We look for the biaxial strain in the (0001) plane that brings the maximum atomic spin moment of Mn3Ga2InNi6 (P-3m1) to 3.502 μB, with a tolerance of 0.007 μB, using PBEsol calculations in VASP. Each crystal structure was first relaxed with PBE, and the calculations were then performed on the relaxed structures. Calculations can only be run at the following settings: -2.4, -1.2, 0, +1.2 and +2.4 %.

At +1.2 %, the first calculation gives 3.463 μB. This is too low. With only one run it is not clear which way to go, so a second run is made at 0 %. It gives 3.429 μB.

A straight line through the last two runs reaches the target at about +2.6 %. The nearest available setting is +2.4 %, which gives 3.499 μB. The target of 3.502 μB is met within the tolerance, and the search ends here.